Finding the pressure that gives Al (fcc) a chosen density

The aim is to find the pressure at which Al (fcc) has a density of 2.828 g/cm³, within 0.010 g/cm³. The runs were made with PBEsol in SIESTA. The choice is limited to 0, 2.5, 5 and 10 GPa, since these are the only settings at which runs can be made.

A first run is made at 0 GPa. It gives 2.752 g/cm³. Here the value is too low, and pressure raises the density. This points to 5 GPa as the next setting, which yields 2.903 g/cm³.

A linear estimate from the last two results places the target near 2.5 GPa, so the next run is at 2.5 GPa, the closest setting. It gives 2.831 g/cm³. The result lies within the tolerance, and the search stops here.